The aim is to identify the pressure for which the lattice parameter c of AlGaCO (R3m) equals 15.0637 Å to within 0.0600 Å. This is addressed by calculations with the unnamed plane-wave code at the PBEsol level. Runs can be carried out at 0, 5, 10 and 20 GPa and at no other settings.

At 20 GPa, a value of 14.6022 Å is obtained. It is known that pressure usually shortens the lattice parameters. With the value so far too low, 5 GPa was therefore calculated next, giving 15.3429 Å. The straight line through the two latest values crosses the target at roughly 10.7 GPa. Accordingly, 10 GPa is chosen as the nearest available setting, and 15.0580 Å is obtained. This result meets the target within the tolerance. The search was accordingly concluded, three runs having been made in all.

In the following table, every run described above is reported in the order of execution.

| pressure (GPa) | c (Å) |
|---|---|
| 20 | 14.6022 |
| 5 | 15.3429 |
| 10 | 15.0580 |